For Bi2Sb2Se3S3 (Cm), the mean nearest-neighbour distance depends on share of Se replaced by Te. Which value gives 2.805 Å, within 0.004 Å? PBE+D3 calculations in CP2K decide. For this search, the available settings are 0, 33.3, 50, 83.3 and 100 %. Values in between cannot be calculated.

At 50 %, the first run gives 2.822 Å. Too high, then. With one run, the direction is not yet clear. We try 33.3 % next and get 2.816 Å. By a straight line through the last two points, the target lies at about 3 %. The run at 0 %, the nearest setting, gives 2.802 Å. Close enough. The target of 2.805 Å is reached, and the search ends after three runs.